To identify the share of S replaced by Se giving a lattice parameter c of 4.271 Å (tolerance 0.002 Å) for AgCSN (Pnnm), we performed HSE06 calculations in the unnamed code at several settings. Runs are available at 0, 6.25, 12.5 and 25 % and at no other settings.

A calculation at 12.5 % gives a value of 4.295 Å.

The value exceeds the target. To establish the direction of change, we ran a second calculation at 0 %, which yields 4.271 Å. As this falls within the tolerance, the search stops, having taken two runs in total.